The question is at which pressure the lattice parameter a of RbBr (rock salt) reaches 6.705 Å, within 0.020 Å. I answer it with PBEsol calculations in CP2K. Runs are available only at 0, 1.5, 3 and 4.5 GPa.

Starting point: 0 GPa, with a result of 6.891 Å. It is known that pressure usually shortens the lattice parameters. The value I have is too high, so I stepped to 3 GPa on the appropriate side and obtained 6.557 Å. A straight line through the last two runs reaches the target at about 1.7 GPa. The nearest available setting is 1.5 GPa, which gives 6.693 Å. That meets the target within tolerance. I ended the search after three runs.